Target: a mean nearest-neighbour distance of 3.0454 Å, within 0.0200 Å. Candidates: 12 crystals of space group I4/mmm that contain antimony. Each is calculated with PET-OMat-S in UPET 0.3.1, one at a time. For each candidate, the mean atomic mass is known in advance. The values are:

| candidate | mean atomic mass (u) |
|---|---|
| InAg4Sn2Sb | 113 |
| Ca4Sb2O | 60 |
| BaCrSb2 | 108 |
| YBiSbBrO4 | 70 |
| InAu4Sn2Sb | 158 |
| EuMnSb2 | 113 |
| BaCdSb2 | 123 |
| GaNi4Sn2Sb | 83 |
| Ni4CuSn2Sb | 82 |
| BaMnSb2 | 109 |
| TmZrSb | 127 |
| InCu4Sn2Sb | 91 |

In earlier results for crystals of space group I4/mmm that contain antimony, mean atomic mass and mean nearest-neighbour distance mostly rise together. We pick candidates with this in mind.

1. We start with Ca4Sb2O, which gives 2.6961 Å.
2. The result falls short of the target. We move to InCu4Sn2Sb, with a higher mean atomic mass of 91 u, and get 2.7051 Å.
3. To bring the value up, a crystal with a higher mean atomic mass is chosen. This is TmZrSb (127 u), which gives 3.0575 Å.

This crystal is the one that was looked for.